This search covers 9 single layers and looks for an ionisation energy of 6.082 eV within 0.040 eV, using PBE0@PBE as implemented in GPAW 26.7.0 for one candidate after another. The crystal structures were relaxed beforehand with PBEsol, not with the method used for these values.

Before starting, it helps to have the band gap of each candidate at hand. These values come from earlier calculations:

| candidate | band gap (eV) |
|---|---|
| AlBAs2 | 2.9 |
| Sb2O3 | 4.8 |
| InCl3 | 6.2 |
| Sr3SO6 | 4.8 |
| PbO | 4.5 |
| CdS | 2.3 |
| AlBP2 | 3.0 |
| AlBSb2 | 2.0 |
| AlBN2 | 5.3 |

Among single layers, a larger band gap mostly goes with a higher ionisation energy, according to earlier results. This tells us where to look first. We start with AlBN2, which gives 6.668 eV. The result is above the target. We move to a smaller band gap and pick PbO (4.5 eV), which gives 6.074 eV. The result lies within the tolerance, so this crystal is the one we wanted.